# Determination of the biaxial strain in the (001) plane yielding a specified minimum direct gap for TiO2 (I4_1/amd)

Calculations with PBE in SIESTA 5.4.2 were used to find the biaxial strain in the (001) plane at which TiO2 (I4_1/amd) attains a minimum direct gap of 2.33 eV, within 0.01 eV. Runs are restricted to the settings -2, -1, 0, +1 and +2 %.

Initially, a value of 2.39 eV was obtained at 0 %.

The result exceeds the target. Since one run cannot indicate the direction, a further run was made at +2 %, which yielded 2.29 eV.

According to a straight line through the two latest results, the target lies at about +1.2 %. At +1 %, the nearest possible setting, 2.33 eV was obtained.

The target of 2.33 eV was thus met within the tolerance, and no further runs were made.